# Picking out one of the crystals that contain germanium by its minimum direct gap

The search covers 12 crystals that contain germanium, looking for a minimum direct gap of 0.383 eV within 0.090 eV, and each candidate is calculated individually with rev-vdW-DF2 in CP2K 2026.2. The geometries used here come from an earlier relaxation with PBE. The mean atomic mass is already known for every candidate and is listed below.

```
candidate	mean atomic mass (u)
Ge3SnO8 (C2/m)	39
Si3Ge3N8 (Cc)	30
HfGe2N4 (Pm)	54
SiGe (Pm)	50
Si5GeN8 (R-3m)	23
Ge2SiN4 (Pm)	33
SiGe5N8 (Pm)	36
Si3GeO8 (P-4m2)	24
MgGe2PbN4 (Cm)	54
GePbCO6 (P2)	43
Ge2SnN4 (Pm)	46
SiGe3O8 (C2/m)	31
```

Earlier results for crystals that contain germanium show that those with a higher mean atomic mass mostly have a smaller minimum direct gap, which helps guide the choice of the next candidate. The first candidate is Ge3SnO8, and its minimum direct gap comes out at 0.914 eV. As the result lies above the target, the search continues with GePbCO6, where the mean atomic mass is higher at 43 u, and obtains 1.147 eV. For GePbCO6 the value went the wrong way despite the rule of thumb, which shows that the mean atomic mass alone does not decide the outcome. Even so, the search goes on. As the result lies above the target, the search continues with SiGe, where the mean atomic mass is higher at 50 u, and obtains 0.341 eV. That matches the target of 0.383 eV, and the search ends after three runs.